Of 13 crystals that contain tin, the aim was to identify one with a band gap of 0.61 eV, to within 0.10 eV. The band gap was obtained with BLYP in VASP, candidate by candidate. For each candidate, the mean nearest-neighbour distance from earlier calculations is collected in the table below.

```
candidate         structure  mean nearest-neighbour distance (Å)
Ti3SnO8                Immm                                1.991
Si2SnO6                C222                                1.668
MgSnN2                 P3m1                                2.090
SnPbO3     cubic perovskite                                2.257
LaYCo6Sn4            P6/mmm                                2.705
SnSiO4                F-43m                                1.679
Ba2TiSnO6              Pmm2                                2.174
Si3SnO8                Immm                                1.824
LaYRh6Sn4            P6/mmm                                2.817
Si7Sn                 P-43m                                2.449
ZnSnN2                 P3m1                                2.098
TiGe2SnO6            P4/mmm                                2.148
LaYRu6Sn4            P6/mmm                                2.819
```

In selecting candidates, I relied on the trend found earlier for crystals that contain tin: those with a larger mean nearest-neighbour distance mostly showed a smaller band gap.

First, LaYRh6Sn4 was calculated, with a result of 0.00 eV. This was too low, so a crystal with a smaller mean nearest-neighbour distance was tried next: LaYCo6Sn4, with a mean nearest-neighbour distance of 2.705 Å. It gave 0.00 eV. The result was too low. A candidate with a smaller mean nearest-neighbour distance was therefore chosen, Si7Sn at 2.449 Å, and it gave 0.42 eV. From the last two results, a straight line suggested a mean nearest-neighbour distance of about 2.333 Å. Among those left, SnPbO3 was nearest at 2.257 Å, and its result was 0.63 eV. With this result the crystal being looked for had been found, after four runs.